For K2TiMoO6 (P4/mmm), the pressure is varied until the lattice parameter a is 3.798 Å within 0.005 Å. All runs use r2SCAN in VASP. No settings other than 0, 5, 10, 15 and 20 GPa are available for runs.

At 0 GPa the result is 3.906 Å. The value so far is too high. Since pressure usually shortens the lattice parameters, the next run uses 5 GPa, which gives 3.876 Å. By a straight line through the last two runs, the target lies near 18.0 GPa. At 20 GPa, the nearest available setting, the result is 3.799 Å. This meets the target within the tolerance. The search ends after three runs.